Which of 15 crystals that contain selenium has a minimum direct gap of 1.35 eV, to within 0.09 eV? The minimum direct gap is obtained candidate by candidate from PBEsol calculations in the unnamed plane-wave code. Each candidate's formation energy has been determined in earlier calculations. The values are as follows.

\begin{tabular}{lr}
\hline
candidate & formation energy (eV/atom) \\
\hline
BeCd3Se2S2 (Cmm2) & -0.65 \\
AlCuSe2 (I-42d) & -0.60 \\
LiAlSe2 (I-42d) & -1.06 \\
Cd5Se2S3 (I-4m2) & -0.61 \\
ZrHfSi2Se8 (I-4m2) & -0.75 \\
Sr2Li2SeSF2 (P4mm) & -2.52 \\
MgZn3SeS3 (P3m1) & -0.92 \\
Pb8Te4SeS3 (R-3m) & -0.45 \\
ScAgSe2 (I-42d) & -0.93 \\
HgPbSeS (Pmm2) & -0.21 \\
Th2SeN2 (I4/mmm) & -1.95 \\
Mg2PbTe2Se (Cm) & -0.67 \\
Mg6Se5S (R3) & -1.25 \\
Ca5SeS4 (C2/m) & -2.19 \\
RuPSe (P2\_1/c) & -0.54 \\
\hline
\end{tabular}

In earlier work on crystals that contain selenium, crystals with a higher formation energy were mostly found to have a smaller minimum direct gap. The search uses this tendency to select candidates.

Calculated first, Sr2Li2SeSF2 has a minimum direct gap of 3.25 eV.

Since the result is too high, LiAlSe2 is chosen next for its higher formation energy (-1.06 eV/atom). Its calculation yields 2.91 eV.

A result above the target calls for a crystal with a higher formation energy. The next candidate, Pb8Te4SeS3 (-0.45 eV/atom), gives 0.40 eV.

A straight line through the last two results places the target at a formation energy of about -0.68 eV/atom. Of the remaining candidates, Mg2PbTe2Se comes closest (-0.67 eV/atom) and gives 1.47 eV.

A linear estimate from the last two results puts the target near a formation energy of -0.65 eV/atom. The nearest remaining candidate is BeCd3Se2S2, at -0.65 eV/atom, which yields 1.29 eV.

With its result inside the tolerance, this crystal is the one sought, and no further candidates are examined.